The aim is to find the biaxial strain in the (001) plane at which the minimum direct gap of WMo3O12 (Pm) reaches 2.061 eV, within 0.030 eV. Calculations with rVV10 in VASP are used to answer this. The choice is limited to -2.4, -1.2, 0, +1.2 and +2.4 %, because runs were possible only at these settings.

At 0 %, the first calculation gives 2.237 eV. Too high so far, and with only one run the direction is not known. A second run at +2.4 % gives 2.494 eV. A straight line through the last two runs reaches the target at about -1.6 %. The nearest available setting is -1.2 %, which gives 2.064 eV. This meets the target within the tolerance, which ended the search.

All of these runs are collected in the following table in the order they were carried out.

\begin{tabular}{lr}
\hline
strain (\%) & minimum direct gap (eV) \\
\hline
0 & 2.237 \\
2.4 & 2.494 \\
-1.2 & 2.064 \\
\hline
\end{tabular}